Target: a maximum zone-centre phonon frequency without LO shift of 293.47 cm⁻¹, within 20.00 cm⁻¹. Candidates: 11 crystals that contain mercury. Each is calculated in turn with MACE-MPA-0 in MACE. Earlier calculations give the volume per atom of each candidate:

| candidate | volume per atom (Å³) |
|---|---|
| Hg3SiO5 (P4/nmm) | 14.449 |
| HgPbTe2 (R-3m) | 31.999 |
| Au2HgSnSe4 (I-42m) | 28.936 |
| MgZn2HgO4 (Pm) | 13.700 |
| Mg5HgO6 (P4/mmm) | 10.869 |
| Fe4HgPb (P-6m2) | 15.585 |
| CuAuHgI4 (P222) | 37.587 |
| MgZn2HgO4 (Cm) | 13.672 |
| HgS (zinc blende) | 27.137 |
| Mg3Hg2Se5 (I-4m2) | 28.702 |
| Zn5Hg3S8 (P3m1) | 22.614 |

Among crystals that contain mercury, a larger volume per atom has mostly gone with a lower maximum zone-centre phonon frequency without LO shift in earlier results. The choice follows this trend.

First: Hg3SiO5. Result: 839.14 cm⁻¹. The result exceeds the target, so a crystal with a larger volume per atom follows. CuAuHgI4, with 37.587 Å³, gives 118.91 cm⁻¹. A linear estimate from the last two results gives a volume per atom of about 31.979 Å³. The closest remaining candidate is HgPbTe2, with 31.999 Å³. It gives 94.10 cm⁻¹. HgPbTe2 goes against the rule of thumb: its result lies further from the target. The volume per atom alone does not decide. The search goes on. Since the value is too low, Zn5Hg3S8 is tried next for its smaller volume per atom of 22.614 Å³. It gives 311.90 cm⁻¹. A match. Search finished after four runs.